The aim is to find the biaxial strain in the (010) plane at which ScAlN2 (C2/m) has a strain normal to the plane of -0.296 %, to within 0.060 %. I use PBE in VASP 6.6.1. Runs are available at -1.6, -0.8, +0.8 and +1.6 % and at no other settings.

My first run is at +1.6 %. It gives -0.594 %. So far the result is too low. Because a crystal that is stretched in a plane usually gets thinner across it, the next run used -0.8 %. It gives 0.342 %. Drawing a straight line through the last two results puts the target near +0.84 %. At +0.8 %, the nearest setting, I obtain -0.304 %. That is within the tolerance, so the search ends here.